Log: lattice parameter b of BaSe2 (C2/c) as a function of share of Se replaced by S

I want to find the share of Se replaced by S at which the lattice parameter b of BaSe2 (C2/c) reaches 4.77 Å, within 0.01 Å, using WC calculations in SIESTA. Runs are possible at 0, 25, 62.5, 87.5 and 100 % and at no other setting.

First setting tried: 25 %. Result: 4.81 Å. Too high. With a single point I cannot tell the direction, so I tried 0 % as well and got 4.85 Å. Drawing a straight line through the last two points puts the target near 50 %. At 62.5 %, the nearest available, the result is 4.76 Å. Good enough: the result is within tolerance, and I made three runs in total.